The question is which share of Ge replaced by Hf brings the band gap of GeSnN2 (Ima2) to 0.9 eV, within 0.1 eV. Runs with LDA in Quantum ESPRESSO are used to find it. The calculations are available only at the following settings: 0, 25, 50, 75 and 100 %.

The search begins at 75 %, which gives 1.3 eV. This value is too high. A single run does not show which way to go, so a second run is made at 100 %. It gives 1.5 eV. A straight line through the last two runs reaches the target at about 25 %. The nearest available setting is 25 %, which gives 0.9 eV. This value is within the tolerance. The search ends after three runs.